The aim is to find the share of Cs replaced by Rb that brings the effective electron mass of CsO (Immm) to 0.572 mₑ, to within 0.005 mₑ. Calculations use PBEsol in VASP. Only the settings 0, 16.7, 50, 83.3 and 100 % are available for runs.

First, at 83.3 %: 0.645 mₑ.

Too high so far. To find the right direction, a second run at 16.7 % is made, giving 0.574 mₑ.

The target of 0.572 mₑ is thus met within the tolerance after two runs.